Which of 14 crystals of space group C2/m has a maximum zone-centre phonon frequency without LO shift of 262.4 cm⁻¹, within a tolerance of 40.0 cm⁻¹? To answer this, the maximum zone-centre phonon frequency without LO shift is computed for each candidate in turn with PBE in VASP 6.6.1. The mean nearest-neighbour distances of the candidates are known from previous calculations and are given below.

| candidate | mean nearest-neighbour distance (Å) |
|---|---|
| RbAu3S2 | 2.51 |
| BaSnP2O8 | 1.69 |
| MgH4Cl2O2 | 1.37 |
| InCu7O4 | 1.91 |
| ZrHfCo4Si4 | 2.37 |
| Ca4TeCI2 | 2.80 |
| MnCrB8 | 1.79 |
| NiBi2 | 2.71 |
| Sc3AlIn2N6 | 2.19 |
| TaSbO5 | 1.95 |
| Sc5AlN6 | 2.20 |
| Pb6Se5S | 3.06 |
| Bi4PClO4 | 2.40 |
| Sc2Si2O7 | 1.72 |

Earlier results for crystals of space group C2/m show that those with a larger mean nearest-neighbour distance mostly have a lower maximum zone-centre phonon frequency without LO shift, and this tendency guides the choice of candidates. Starting with Sc3AlIn2N6, the calculated maximum zone-centre phonon frequency without LO shift amounts to 630.4 cm⁻¹. Because this value is above the target, the next calculation concerns ZrHfCo4Si4, whose mean nearest-neighbour distance is larger, at 2.37 Å. It returns 506.9 cm⁻¹. A linear estimate based on the last two calculations gives a mean nearest-neighbour distance of approximately 2.73 Å. The search continues with NiBi2, whose mean nearest-neighbour distance of 2.71 Å is the nearest available, and obtains 203.3 cm⁻¹. The last two results, taken along a straight line, suggest a mean nearest-neighbour distance near 2.64 Å. Among those not yet calculated, RbAu3S2 comes closest at 2.51 Å. Its result is 357.5 cm⁻¹. The search ended without a match. The results obtained and the rule that guided the search indicate that the sought crystal would have a mean nearest-neighbour distance between 2.51 Å and 2.71 Å, yet none of the remaining candidates falls within that range. The closest result was that of NiBi2, at 203.3 cm⁻¹.